The question is which of 11 crystals of four elements has a formation energy of -2.340 eV/atom, within 0.080 eV/atom. I calculate the formation energy with PBEsol in SIESTA, one candidate at a time.

Earlier calculations give the mean nearest-neighbour distance for each candidate, listed below.

```json
[
  {"candidate": "Mg2Zn3CdO6", "structure": "R3", "mean nearest-neighbour distance (Å)": 1.9909},
  {"candidate": "AlGaIn6N8", "structure": "Cm", "mean nearest-neighbour distance (Å)": 2.0423},
  {"candidate": "SrMnAgAs2", "structure": "I-4m2", "mean nearest-neighbour distance (Å)": 2.7275},
  {"candidate": "TiCo2MoSi2", "structure": "P2_1/m", "mean nearest-neighbour distance (Å)": 2.3525},
  {"candidate": "Zn3Hg3Se2S4", "structure": "P3m1", "mean nearest-neighbour distance (Å)": 2.4466},
  {"candidate": "GaAgSO", "structure": "P3m1", "mean nearest-neighbour distance (Å)": 2.1564},
  {"candidate": "KGaSeO", "structure": "Pmm2", "mean nearest-neighbour distance (Å)": 2.2229},
  {"candidate": "La2Cu2SnPb", "structure": "P-6m2", "mean nearest-neighbour distance (Å)": 2.8731},
  {"candidate": "MgV2CdO7", "structure": "C2", "mean nearest-neighbour distance (Å)": 1.7896},
  {"candidate": "Sr2VGaO6", "structure": "P4/mmm", "mean nearest-neighbour distance (Å)": 2.0381},
  {"candidate": "Pd2Pt2Si3Ge", "structure": "Pm", "mean nearest-neighbour distance (Å)": 2.4474}
]
```

Earlier results for crystals of four elements show that those with a larger mean nearest-neighbour distance mostly have a higher formation energy, and I use that to guide the choice.

For TiCo2MoSi2, the first candidate, the formation energy comes out at -0.748 eV/atom.

Too high, so I move to a smaller mean nearest-neighbour distance. MgV2CdO7 has 1.7896 Å and comes out at -2.377 eV/atom.

This meets the target -2.340 eV/atom within the tolerance, and the search ends with this crystal.